**Setting the biaxial strain in the (110) plane to obtain a given mean nearest-neighbour distance for Li2Fe2AsP (P4mm)**

For Li2Fe2AsP (P4mm), we search for the biaxial strain in the (110) plane that gives a mean nearest-neighbour distance of 2.3783 Å, within 0.0020 Å, using PBEsol as implemented in SIESTA. We compute this quantity only at 0, +1, +2 and +3 %.

Starting at 0 %, we obtain a value of 2.3621 Å.

The value so far is too low. Since stretching a crystal usually moves its atoms apart, the next run uses +1 %, which gives 2.3777 Å. The result meets the tolerance, and no further runs are needed.